At which pressure does ZrTiPb2O6 (P4/mmm) reach a density of 8.43 g/cm³, within 0.02 g/cm³? Runs with PBEsol in VASP 6.6.1 answer this. The grid of settings is fixed at 0, 2.5, 5 and 7.5 GPa, so every run has to use one of these.

The starting run, at 0 GPa, yields 8.22 g/cm³. Current result: too low. Because pressure raises the density, 5 GPa is the setting to try next. The run gives 8.44 g/cm³. This is within tolerance of the target, so the search ends. An interpolation puts exactly 8.43 g/cm³ at roughly 4.77 GPa.